## Selecting from crystals of space group Pm-3m that contain carbon by their transverse speeds of sound

This section searches 8 crystals of space group Pm-3m that contain carbon for one with a transverse speed of sound of 3.275 km/s, to within 0.080 km/s. Candidates are calculated one at a time with PET-MAD-S 1.6 in UPET 0.3.1.

For each candidate, the volume per atom is already known from earlier calculations. These values are listed below.

| candidate | volume per atom (Å³) |
|---|---|
| TaV3C4 | 9.632 |
| La3ScC | 29.355 |
| Mg3GaC | 16.684 |
| La3PbC | 28.164 |
| TaMo3C4 | 10.582 |
| Zr3TaC4 | 12.537 |
| Hf3TaC4 | 12.074 |
| Y3PbC | 23.710 |

The choice was guided by a trend seen in earlier results for crystals of space group Pm-3m that contain carbon, namely that a larger volume per atom mostly comes with a lower transverse speed of sound.

For La3PbC, the first candidate, the transverse speed of sound is 2.301 km/s.

This is too low, so a crystal with a smaller volume per atom is tried next: Y3PbC, whose volume per atom is 23.710 Å³. It gives 2.923 km/s.

The value falls short of the target, and the search therefore moves to a smaller volume per atom. For Mg3GaC, with a volume per atom of 16.684 Å³, the result is 3.509 km/s.

Within the three runs that were made, no crystal reached the target. The remaining window for the volume per atom, bounded by 16.684 Å³ below and 23.710 Å³ above, follows from the results and from the rule that directed the search, and none of the untried candidates lies inside it. The nearest value obtained was that of Mg3GaC, 3.509 km/s.